We now ask which of 10 crystals of space group Im-3 has a net spin moment per atom outside the frozen 4f shells of 1.098 μB, within 0.030 μB, calculating the net spin moment per atom outside the frozen 4f shells for one candidate at a time with PBE+U in VASP 6.6.1.

Before starting, we list the volume per atom of each candidate, which is known from earlier calculations.

| candidate | volume per atom (Å³) |
|---|---|
| HoMn4Cr3O12 | 10.48 |
| TbCo7O12 | 9.20 |
| PrMn4Fe3O12 | 10.69 |
| TbMn4Co3O12 | 10.27 |
| TbCo4Ni3O12 | 9.60 |
| DyZn3Cr4O12 | 10.24 |
| DyMn4Cu3O12 | 10.19 |
| TmMn4Cu3O12 | 10.13 |
| DyMn4Co3O12 | 10.24 |
| PrMn4Cu3O12 | 10.41 |

Earlier results for crystals of space group Im-3 show that those with a larger volume per atom mostly have a larger net spin moment per atom outside the frozen 4f shells, and this guides our choice among the candidates. We start with DyZn3Cr4O12, whose net spin moment per atom outside the frozen 4f shells comes out as 0.450 μB. As the last result is too low, we pick PrMn4Fe3O12, whose volume per atom of 10.69 Å³ is larger, and find 1.250 μB. A linear estimate from the last two results places the target near a volume per atom of 10.60 Å³. Among those left, HoMn4Cr3O12 comes closest with 10.48 Å³, and the calculation gives 1.250 μB. This is too high, so a crystal with a smaller volume per atom is chosen next: TbMn4Co3O12, with a volume per atom of 10.27 Å³. It gives 1.100 μB. With this result inside the tolerance, we have found the crystal we were looking for.